Wanted is the biaxial strain in the (110) plane at which the maximum atomic orbital moment of CoO (rock salt) comes to 0.177 μB, give or take 0.002 μB. The answer comes from calculations with PBEsol+SOC in VASP 6.6.1. The structures were not relaxed with the method used here. They were relaxed with PBEsol first. Runs are possible only at -1.6, -0.8, 0, +0.8 and +1.6 %.

The first run is at −0.8 % and gives 0.185 μB. The value is above the target. With one point the direction is unknown. A second run at +0.8 % gives 0.165 μB. Joined by a straight line, the last two runs reach the target at about −0.16 %. So the next run is at 0 %, the nearest setting available. It gives 0.176 μB. The result is close enough to the target. No further runs are needed.